# The strain along [001] under uniaxial stress required for a target uniaxial stress of ZrHfO4 (I4_1/a)

Which strain along [001] under uniaxial stress gives ZrHfO4 (I4_1/a) a uniaxial stress of 1.1 GPa, within 0.3 GPa? Runs with PBE in VASP settle the question. Calculations are available only at the following settings: -1, -0.5, +0.5 and +1 %.

The search begins at -1 %, with a result of -2.7 GPa. It is known that more stretching needs more tensile stress. As the value is too low, the search moves to -0.5 % and obtains -1.3 GPa. By a linear estimate, the target lies at about +0.36 %. The next run uses the nearest available setting, +0.5 %, and gives 1.2 GPa. The result meets the target of 1.1 GPa within the tolerance, so no further run is needed. The search took three runs.